**Search over strain along [100] under uniaxial stress for a target maximum zone-centre phonon frequency without LO shift in Ta2O5 (Cmmm)**

This record follows a search for the strain along [100] under uniaxial stress that brings the maximum zone-centre phonon frequency without LO shift of Ta2O5 (Cmmm) to 842 cm⁻¹, within 1 cm⁻¹. All runs used PBE in VASP. Calculations are available only at the following settings: -3, -1.5, 0, +1.5 and +3 %.

The first run, at 0 %, gives 833 cm⁻¹. Too low. Since one point says nothing about the direction, we make a second run at -3 %, which gives 843 cm⁻¹.

That is close enough to the target of 842 cm⁻¹, and the search ends after two runs. Interpolation between the runs places an exact 842 cm⁻¹ at about -2.70 %.